## Si3SnO8 (C2/m): setting the volume per atom by varying the biaxial strain in the (010) plane

A volume per atom of 9.028 Å³, within 0.020 Å³, is targeted for Si3SnO8 (C2/m) by varying the biaxial strain in the (010) plane. All runs were made in LAMMPS with rigid-ion Morse. Apart from -2, -1, 0, +1 and +2 %, no settings are accessible to the runs.

The initial run was done at 0 % and yields 9.169 Å³. The value so far is too high. Since stretching a crystal usually gives it more volume, the next run uses −1 %, which gives 9.065 Å³. Moving in the same direction, a run at −2 % was made, since the last step did not go far enough. It yields 8.964 Å³. No available setting reaches the target of 9.028 Å³ within tolerance. It is bracketed by the neighbouring settings −2 % and −1 %, of which −1 % is closer, with 9.065 Å³. From a straight line between the two results, the target would be met at about −1.4 %.